Find the pressure for which the lattice parameter a of Y (hcp) equals 3.451 Å, within 0.010 Å. The calculations use PBE and run in Quantum ESPRESSO 7.5. Only the following settings can be computed: 0, 2, 4 and 8 GPa.

At 0 GPa, the first calculation gives 3.655 Å.
The value so far is too high. We know that pressure usually shortens the lattice parameters. So the next setting is 2 GPa, on the side this points to. It gives 3.597 Å.
The last two runs define a straight line. On it, the target lies at roughly 7.0 GPa. The closest setting we can use is 8 GPa, which gives 3.454 Å.
The result lies within the tolerance. We are done after three runs.